Among 8 crystals of space group C2/m, one is sought whose minimum optical phonon frequency equals 95 cm⁻¹ to within 4 cm⁻¹. Candidates are calculated in turn with MACE-MPA-0, using MACE 0.3.16.

Earlier calculations provide the bulk modulus for every candidate. These values are given in the following table.

| candidate | bulk modulus (GPa) |
|---|---|
| LuScO3 | 141.3 |
| Ti6C5 | 224.2 |
| CoIr2Ru | 325.1 |
| Hf4Al6CuAu | 144.5 |
| MoSiGe | 189.1 |
| Ni3Pd2 | 179.1 |
| GaInAu2O4 | 111.6 |
| ReTcB4 | 296.6 |

Earlier results for crystals of space group C2/m show that those with a higher bulk modulus mostly have a higher minimum optical phonon frequency. This guides the choice of candidates.

GaInAu2O4 is calculated first and gives 44 cm⁻¹.

This is too low, so a crystal with a higher bulk modulus is taken next: Ni3Pd2, whose bulk modulus is 179.1 GPa. It gives 104 cm⁻¹.

Being too high, this result points to a crystal with a lower bulk modulus. The choice falls on Hf4Al6CuAu (144.5 GPa), which yields 66 cm⁻¹.

The search ends without a match. From the results so far and the rule that guided the search, the wanted crystal should have a bulk modulus between 144.5 GPa and 179.1 GPa. None of the untried candidates falls in that range. The closest result was that of Ni3Pd2, at 104 cm⁻¹.